### Locating a wanted elastic constant C33 among crystals of space group I-4m2 that contain oxygen

The task is to find, among 9 crystals of space group I-4m2 that contain oxygen, the one with an elastic constant C33 of 449.4 GPa within 3.0 GPa. Calculations with r2SCAN in VASP 6.6.1 treat the candidates one by one.

Earlier calculations give the formation energy of each candidate, as the following table lists.

\begin{tabular}{lr}
\hline
candidate & formation energy (eV/atom) \\
\hline
SiGeSn2O8 & -2.0227 \\
LaNbSi2O8 & -3.0690 \\
ZrHfSiGeO8 & -3.1683 \\
LaNbSiGeO8 & -2.7539 \\
Zr2SiGeO8 & -3.1414 \\
ZrSiGeSnO8 & -2.5811 \\
LaNbGe2O8 & -2.4667 \\
Hf2SiGeO8 & -3.1975 \\
Ti2SiGeO8 & -2.7650 \\
\hline
\end{tabular}

Earlier results for crystals of space group I-4m2 that contain oxygen show that those with a higher formation energy mostly have a lower elastic constant C33. This guides the choice of candidates.

The first result, for Ti2SiGeO8, is 404.9 GPa. The value is too low, so Hf2SiGeO8, with a lower formation energy of -3.1975 eV/atom, comes next and gives 485.4 GPa. By a linear estimate, the target corresponds to a formation energy of about -3.0041 eV/atom. Of the candidates left, LaNbSi2O8 with -3.0690 eV/atom comes closest and returns 449.3 GPa. The crystal therefore fits the target, which ends the search.